Target volume per atom for TaWMoP3 (P3m1): search over strain along [0001] under uniaxial stress

For TaWMoP3 (P3m1), the strain along [0001] under uniaxial stress giving a volume per atom of 14.632 Å³ within 0.009 Å³ is located by calculations with LDA in VASP 6.6.1. Runs can be performed at 0, +1.5, +3 and +4.5 %, and at no other setting.

At 0 %, the first run yields 14.456 Å³. It is known that stretching a crystal usually gives it more volume. As the value was too low, the search moved to +1.5 %, and the result was 14.514 Å³. A straight line through the last two runs reaches the target at about +4.6 %. The nearest available setting is +4.5 %, which gives 14.637 Å³. This meets the target within the tolerance. In total, three runs were needed.